We seek the biaxial strain in the (11-20) plane at which the strain normal to the plane of MgTi2GeO6 (R3) comes to 3.10 %, within 0.30 %. Each run is a calculation with PBEsol in VASP 6.6.1. Runs are possible at -3, -1.5, +1.5 and +3 % and at no other setting.

At +1.5 %, the calculation yields -1.36 %. The value so far is too low. It is known that a crystal that is stretched in a plane usually gets thinner across it. The next setting is therefore -3 %, on the side this points to. It gives 2.96 %. The tolerance is satisfied. The search therefore ends.